The biaxial strain in the (001) plane is sought at which the Fermi velocity of Co2Pd (Immm) reaches 2.894 ×10⁵ m/s, within 0.002 ×10⁵ m/s. This is answered by calculations with PBE in SIESTA 5.4.2. The crystal structures were relaxed beforehand with PBEsol. This is a different method. Only the settings -3, -1.5, 0, +1.5 and +3 % are available for runs.

The first run is made at +3 %. It gives 2.818 ×10⁵ m/s.
Too low a value was returned by the first run. That run had been made at an extreme setting. For this reason the remaining candidates all lie on one side, and 0 % is taken next. The result is 2.888 ×10⁵ m/s.
The direction was right, but the step was too short. The next run is made at -1.5 %. The result is 2.893 ×10⁵ m/s.
The tolerance is met, so no further runs are needed.